For YInGe2Te5 (P3m1) we ask which biaxial strain in the (0001) plane gives a volume per atom of 29.756 Å³ within 0.060 Å³. The answer comes from a series of rev-vdW-DF2 calculations carried out in Quantum ESPRESSO. Keep in mind that runs are possible only at -3, -2, -1 and 0 %.

The starting run at 0 % comes out at 30.112 Å³. So far the result is too high. We know that stretching a crystal usually gives it more volume, and this tells us which side to move to. The next setting is -1 %, and it gives 29.747 Å³. This is close enough to 29.756 Å³, so the search is complete after two runs.